### Finding the biaxial strain in the (0001) plane at which Nb5Al2C3 (R-3m) reaches a target mean nearest-neighbour distance

The task is to tune the biaxial strain in the (0001) plane for Nb5Al2C3 (R-3m) until its mean nearest-neighbour distance is 2.3204 Å, give or take 0.0005 Å. Each run is a PET-OMAD-S calculation in UPET 0.3.1. Runs are possible only at 0, +0.75, +1.5 and +2.25 %.

The search begins at 0 %, where the value is 2.3095 Å. So far the value is too low. Physics helps here: stretching a crystal usually moves its atoms apart. The next run therefore uses +0.75 % and gives 2.3131 Å.

The linear estimate from the last two runs is about +2.27 %. We take +2.25 %, the closest available setting. The result is 2.3203 Å. Close enough. The search stops after three runs.